The pressure is varied until the density of NbN (rock salt) comes to 8.213 g/cm³, within 0.020 g/cm³. The runs use PBE in Quantum ESPRESSO. The available settings are 0, 4, 8 and 12 GPa, and no others can be run.

The first setting is 12 GPa, and it gives 8.514 g/cm³. So far the result is too high. It is known that pressure raises the density. This points to 4 GPa as the next setting, which gives 8.317 g/cm³. A straight line through the last two points crosses the target at about -0.2 GPa. Of the available settings, 0 GPa is nearest. It gives 8.212 g/cm³. This is within the tolerance, and the search ends after three runs.